The aim here is to find which of 12 crystals of space group P4mm that contain sulfur has a density of 3.495 g/cm³ within 0.100 g/cm³, calculating the density with PBE in VASP 6.6.1 for one candidate at a time.

For every candidate, the table below gives the mean atomic mass, which was known beforehand.

```
candidate  mean atomic mass (u)
BeCd3S4                    59.3
Sb3S5                      65.7
Be3S5                      23.4
NbVS3                      48.0
MgBe2SO2                   17.7
ZnS7                       36.2
BeS                        20.5
Cd2S                       85.6
ZrTiS3                     47.1
Ga2SiS                     49.9
Be2Cd2S                    55.0
NdAl2S                     57.6
```

Earlier results for crystals of space group P4mm that contain sulfur show that those with a higher mean atomic mass mostly have a higher density, and this guided the choice of candidates.

Starting with Ga2SiS, the calculation yields 4.436 g/cm³. The value is too high, which points to a crystal with a lower mean atomic mass, and ZnS7, whose mean atomic mass is 36.2 u, yields 2.448 g/cm³. A straight line through the last two results puts the target at a mean atomic mass of about 43.4 u. Of the candidates left, ZrTiS3 comes nearest, at 47.1 u, and it gives 3.539 g/cm³. That matches 3.495 g/cm³ within the tolerance, so this crystal is the one being looked for.